Using MACE-MPA-0 in MACE 0.3.16, I search for the strain along [0001] under uniaxial stress at which the density of Ga3InN4 (P3m1) equals 6.314 g/cm³, within 0.005 g/cm³. I can only run the calculation at the following settings: -2.4, -1.6, -0.8 and 0 %.

A run at 0 % comes first, and it yields 6.226 g/cm³. My result is too low at this point. Since stretching a crystal usually lowers its density, the next setting should be −1.6 %. It gives 6.288 g/cm³. If I draw a straight line through the last two results, it meets the target near −2.27 %. I run the closest available setting, −2.4 %, and obtain 6.317 g/cm³. With this I have reached 6.314 g/cm³ within the tolerance, after three runs in all.